Which of 9 crystals that contain titanium has a formation energy of −1.1759 eV/atom, within 0.0400 eV/atom? The formation energy is calculated for one candidate at a time with r2SCAN+SOC in the unnamed code.

For each candidate, earlier calculations provide the volume per atom:

```
candidate   structure  volume per atom (Å³)
HfTi2N3        P2_1/m                  10.3
Ti3NbAl2N2       P3m1                  13.3
Ti2VC3           Immm                   9.7
Ti3N           P6_322                  13.8
TiMo             Cmmm                  15.8
Ti2V             Cmcm                  15.8
Ti2TaGe6         C222                  15.8
Ti3Mo2           R-3m                  16.2
Ti4Al3         P6/mmm                  16.2
```

Guiding the choice is a trend seen in earlier results for crystals that contain titanium: a larger volume per atom mostly goes with a higher formation energy.

The search begins with Ti4Al3, which gives −0.4094 eV/atom. With the value above the target, Ti3NbAl2N2 is tried next for its smaller volume per atom of 13.3 Å³. The result is −1.1877 eV/atom. With this crystal found, the search is complete after two runs.